Find the strain along [111] under uniaxial stress for which the volume per atom of SrGe2PbO6 (Fm-3m) equals 11.25 Å³, within 0.01 Å³. The calculations use PBEsol and run in VASP. Calculations are available only at -1.5, -0.75, 0, +0.75 and +1.5 %.

At 0 %, the first calculation gives 11.20 Å³. We have a value that is too low. It is known that stretching a crystal usually gives it more volume. This points to +0.75 % as the next setting. That run gives 11.25 Å³. The result lies within the tolerance. We are done after two runs.